The question is which shear strain between [001] and [100] gives YClO (P4/nmm) a mean nearest-neighbour distance of 2.5241 Å, with a tolerance of 0.0010 Å. PBE calculations in the unnamed plane-wave code settle it. The choice is limited to 0, +1.12, +2.25 and +3.38 %, since calculations are possible at these settings and at no others.

First, +3.38 %: the run gives 2.5091 Å. The first run used the setting at one end of the range, and its result was too low. Only settings on one side remain, so the next run used +2.25 %, which gave 2.5164 Å. By a straight line through the last two runs, the target lies at about +1.1 %. Taking the nearest setting, +1.12 %, the result is 2.5238 Å. This is within the tolerance. The search is complete after three runs.

The following table gathers these runs in the order in which they were made.

```
strain (%)	mean nearest-neighbour distance (Å)
3.38	2.5091
2.25	2.5164
1.12	2.5238
```